Using GPAW with GLLB-SC, the effective electron mass is calculated for candidates from 14 crystals of three elements, one at a time, until one reaches 0.517 mₑ within 0.040 mₑ. The crystal structures were relaxed beforehand with PBEsol, a different method from the one used for the values here.

The candidates and their band gap, as obtained in earlier calculations, are tabulated below.

| candidate | structure | band gap (eV) |
|---|---|---|
| Al2AsP | P-4m2 | 2.2 |
| NaSbF6 | Fm-3m | 9.3 |
| Hf2SiN4 | R3m | 1.2 |
| MgZnSe2 | Cm | 3.3 |
| HfSnS4 | Imma | 1.3 |
| Ba3Te2Se | P-6m2 | 3.5 |
| SnPbO3 | cubic perovskite | 3.6 |
| ZrHf3O8 | P-42m | 7.6 |
| ZnCd3Se4 | Cm | 1.6 |
| Mg3Br4F2 | I4/mmm | 6.8 |
| K2PdC2 | P-3m1 | 3.2 |
| Mg3H3N | Pm-3m | 6.1 |
| SrSnO3 | cubic perovskite | 3.6 |
| ZnSiN2 | Pna2_1 | 5.3 |

In earlier work on crystals of three elements, those with a larger band gap were mostly found to have a larger effective electron mass. Candidates are picked with this in mind. First to be calculated is HfSnS4, with an effective electron mass of 0.320 mₑ. Since the result is below the target, Al2AsP is chosen next for its larger band gap of 2.2 eV. Its result is 0.306 mₑ. With Al2AsP the value drifted away from the target instead of approaching it. This indicates that the band gap is not the whole story, and the search continues. Since the result is below the target, SnPbO3 is chosen next for its larger band gap of 3.6 eV. Its result is 0.304 mₑ. SnPbO3 does not follow the expected trend: its result is further from the target. The band gap alone is therefore not a reliable guide, and the search carries on. With the value below the target, a candidate with a larger band gap is needed, and Mg3H3N (6.1 eV) gives 0.493 mₑ. With this the search is complete after four runs: this is the crystal required.